Calculations with rev-vdW-DF2 in CP2K 2026.2, carried out for one candidate at a time, are used to find which of 12 crystals of three elements has a density of 6.117 g/cm³ within 0.200 g/cm³.

The table below lists the candidates together with their known mean atomic mass.

```
candidate	mean atomic mass (u)
ZrTa3C2 (C2/m)	109.68
Rb2Pd3S4 (Fddd)	68.72
Al6Se5S (Cm)	49.07
TiCoSb (half-Heusler)	76.19
Pd2SiSn (Pmn2_1)	89.91
VAlB (Cmcm)	29.58
Ge2Pb5C5 (P3m1)	103.44
AlIn2Sb3 (Imm2)	103.65
AlTlSe2 (I4/mcm)	97.33
TiSi2C3 (Imm2)	23.34
BaPd2P2 (I4/mmm)	82.42
TaSbSe4 (P-6m2)	103.10
```

In earlier work on crystals of three elements, crystals with a higher mean atomic mass were mostly found to have a higher density. The search uses this tendency to select candidates.

The first candidate is TaSbSe4, with a density of 6.912 g/cm³. Since the result is too high, AlTlSe2 is chosen next for its lower mean atomic mass (97.33 u). Its calculation yields 6.066 g/cm³. The result matches the target of 6.117 g/cm³ within the tolerance, so this is the crystal that was looked for.